### A survey of crystals of three elements for a chosen bulk modulus

Calculations with UPET 0.3.1 at the PET-OMat-S level are applied to 12 crystals of three elements, one at a time, to find a crystal whose bulk modulus is 75.19 GPa within 8.00 GPa. The table below lists the volume per atom of each candidate, taken from earlier calculations.

```
candidate         volume per atom (Å³)
PdPt3Ge4 (Pm)                   16.797
Ti3NiSi8 (Pm-3m)                16.440
Fe3PdIr3 (R3)                   13.618
Ru3W3P2 (Pm)                    14.563
HfVN2 (Imm2)                    10.340
Ni3Cu3Sn2 (Pmm2)                13.575
Ta3Nb2C5 (R-3m)                 11.308
CrMoC2 (P4/mmm)                  9.686
Fe2TeSe (P-6m2)                 18.057
Ni3SiSn3 (Cm)                   16.804
CoPtSi2 (P4mm)                  13.070
AlCuRu (I4mm)                   13.222
```

Since earlier results for crystals of three elements show that those with a larger volume per atom mostly have a lower bulk modulus, the volume per atom of each candidate offered a guide to where its bulk modulus would lie. The first calculation, for CrMoC2, returns 246.53 GPa. Too high a result leads next to Fe2TeSe, whose volume per atom of 18.057 Å³ is larger, and the calculation gives 59.73 GPa. On a linear estimate from the two latest results, the target corresponds to a volume per atom of roughly 17.364 Å³, so Ni3SiSn3 (16.804 Å³), the closest of those left, is calculated next and yields 105.47 GPa. In this case the search was unsuccessful. Its guiding rule and the data gathered indicate that the wanted crystal would have a volume per atom between 16.804 Å³ and 18.057 Å³. Because no untested candidate lies within that interval, the search stopped at this point, with Fe2TeSe's value of 59.73 GPa as the nearest result.